Calculations with LDA, run in Quantum ESPRESSO, were used to find the share of H replaced by I that brings the volume per atom of LiH (rock salt) to 20.3 Å³, allowing a deviation of 0.6 Å³. Calculations for this entry are available only at 0, 25, 50, 75 and 100 %.

The search begins at 25 %, where the result is 14.9 Å³. The value is too low so far, and with a single data point the direction is not yet known. The second run, at 50 %, comes out at 19.1 Å³. The last step went the right way but not far enough, so the next run is at 100 %, further on, and gives 24.4 Å³. The target lies between the results at 50 % and 100 %, so the next run is at 75 %, between the two, and gives 22.1 Å³. No available setting reaches the target of 20.3 Å³ within the tolerance. It falls between the results of the neighbours 50 % and 75 %, of which 50 %, with 19.1 Å³, is the closer. Joining the two results with a straight line puts the target at approximately 60 %.